For AlP (zinc blende), we look for the shear strain between [001] and [110] that brings the minimum direct gap to 4.042 eV, allowing a tolerance of 0.007 eV. Each run is a calculation with HSE06 in VASP. The crystal structures were relaxed beforehand with PBEsol. The calculations are limited to a fixed set of settings, namely 0, +0.75, +1.5 and +2.25 %, and no values in between are available.

The first run, at 0 %, gives 4.172 eV. With the first run at one end of the range and its value too high, there is only one direction left to search. +1.5 % comes next and yields 4.091 eV.

A straight line through the last two runs reaches the target at about +2.41 %. The nearest available setting is +2.25 %, and it gives 4.040 eV. That meets the tolerance, and we can stop after three runs.

The following table gathers the runs from the preceding steps, kept in their original order.

| strain (%) | minimum direct gap (eV) |
|---|---|
| 0 | 4.172 |
| 1.5 | 4.091 |
| 2.25 | 4.040 |